Our question concerns HgPbTe2 (R3m): what biaxial strain in the (0001) plane brings its volume per atom to 37.7 Å³, give or take 0.1 Å³? To find out, we run MACE-MPA-0+D3(BJ) calculations in MACE. Only 0, +1.2, +2.4 and +3.6 % are available as settings for the runs, and any answer must be chosen from among them.

We begin with a run at 0 %, which gives 36.2 Å³. Our current result is too low, and we know that stretching a crystal usually gives it more volume. This tells us which side of the range to search, and the next run, with +2.4 %, gives 37.3 Å³. A straight line through the last two runs reaches the target at about +3.3 %. The nearest available setting is +3.6 %, and it gives 37.7 Å³. Since the value now falls within the tolerance, no further runs are needed, and the search finishes after three runs.